### Progress on a search of crystals that contain aluminium by Debye temperature

Among 12 crystals that contain aluminium, we want one with a Debye temperature of 418.54 K, accepting a deviation of up to 10.00 K. The candidates are run one by one with MACE-MPA-0 in MACE.

Below are the values of volume per atom for all candidates, as obtained in earlier calculations.

| candidate | structure | volume per atom (Å³) |
|---|---|---|
| Al3NiCuRu | P3m1 | 12.943 |
| AlCu5Hg2 | I4/mmm | 14.657 |
| Al3CoNiCu | Pm | 12.175 |
| MgAl2Ga | I-4m2 | 17.859 |
| Th2AlH4 | I4/mcm | 13.523 |
| ScAlInN3 | Cc | 13.540 |
| AlGaIr2 | P4/mmm | 13.913 |
| Al3RhIr2 | P-3m1 | 13.608 |
| ScAlGa2O6 | R-3 | 10.531 |
| Sr2TaAlO6 | P4/mmm | 12.447 |
| Al2Ga5InAs8 | Cm | 24.275 |
| Al3SbAsP | P3m1 | 24.206 |

We let earlier results guide the search. For crystals that contain aluminium, those with a larger volume per atom have mostly shown a lower Debye temperature.

Our first calculation was for ScAlGa2O6. Its Debye temperature is 654.02 K. The target lies lower, so we went to a crystal with a larger volume per atom: MgAl2Ga, at 17.859 Å³, which gives 303.64 K. The last two results define a straight line that reaches the target at a volume per atom of about 15.456 Å³. Among those left, AlCu5Hg2 is closest (14.657 Å³), and its result is 212.26 K. Here the rule of thumb fails. AlCu5Hg2 moves away from the target, so more than the volume per atom matters. Since the value is too low, we picked Al3CoNiCu, which has a smaller volume per atom of 12.175 Å³. The result is 495.86 K. A linear estimate from the two most recent results gives a volume per atom of about 12.852 Å³. The nearest remaining crystal is Al3NiCuRu, with 12.943 Å³, and it gives 426.68 K. This is within the tolerance, so this crystal is the one sought.